To establish the pressure that gives AlInAsP (Pmm2) a volume per atom of 23.350 Å³, within 0.030 Å³, a series of PET-OMAD-S calculations is run in UPET. Calculations are available only at 0, 0.5, 1 and 2 GPa.

The first run, at 0 GPa, gives 24.029 Å³. The value obtained so far is too high. Since pressure lowers the volume per atom, the next setting is 0.5 GPa, which gives 23.852 Å³. The last two results, joined by a straight line, point to about 1.92 GPa. The nearest available setting is used, at 2 GPa, and gives 23.364 Å³. The value is thus close enough to the target of 23.350 Å³, and the search concludes.